Which of 13 crystals that contain calcium has a reflectance at 589 nm of 42 %, within 1 %? To find out, we calculate the reflectance at 589 nm of one candidate after another with PBEsol in VASP.

Earlier calculations provide the band gap for every candidate, as summarised below.

```
candidate                  band gap (eV)
Ca12SiSn3O4 (Im-3m)                0.000
CaMg2PN (P4/mmm)                   0.248
Ca4H7F (P-43m)                     0.854
CaWS4 (I4_1/a)                     0.798
SrCaSn2O6 (P4/mmm)                 1.485
Ca2GeO4 (I4/mmm)                   3.221
CaHF (P4_222)                      3.207
CaHF (half-Heusler)                4.532
Ca2Ag3AuSi2S8 (P2)                 1.096
CaTiO3 (cubic perovskite)          1.857
CaHF (P4/nmm)                      2.437
CaW2O6 (P-31m)                     0.000
CaMg2BiN (P4/mmm)                  0.000
```

Since earlier results for crystals that contain calcium show that a larger band gap mostly goes with a lower reflectance at 589 nm, the band gap serves as a guide in this search. Starting with CaHF (P4/nmm), we obtain a reflectance at 589 nm of 9 %. That is below the target, so we choose Ca12SiSn3O4, whose band gap of 0.000 eV is smaller. It gives 42 %. After two runs, Ca12SiSn3O4 gives 42 % and satisfies the target of 42 %.